### Finding the strain along [0001] under uniaxial stress that sets the volume per atom of GaIn5N6 (P3m1)

Which strain along [0001] under uniaxial stress brings the volume per atom of GaIn5N6 (P3m1) to 15.194 Å³? We accept results within 0.020 Å³. Each run is done with SevenNet at the SevenNet-0 level. Runs can be done at -2.4, -1.2, 0, +1.2 and +2.4 % and nowhere else. Any answer has to come from one of these settings.

At 0 %, the first calculation gives 15.355 Å³. The search stands at a value that is too high. It is known that stretching a crystal usually gives it more volume. Following that, the next setting is -1.2 %. It gives 15.272 Å³. A straight line through the last two points hits the target near -2.3 %. Running at -2.4 %, the closest setting, gives 15.193 Å³. That is close enough to 15.194 Å³. We stop after three runs.